**Mo (bcc): mean nearest-neighbour distance against share of Mo replaced by Ta**

Which share of Mo replaced by Ta gives Mo (bcc) a mean nearest-neighbour distance of 2.77 Å, within 0.01 Å? This is found by calculation, with PBEsol in Quantum ESPRESSO. No setting other than 0, 25, 50, 75 and 100 % can be run.

The first run, at 0 %, gives 2.71 Å.

The first run used the setting at one end of the range, and its value was too low. Only settings on one side remain, so 50 % is next. It gives 2.77 Å. That meets the target of 2.77 Å within the tolerance, so no further runs are needed.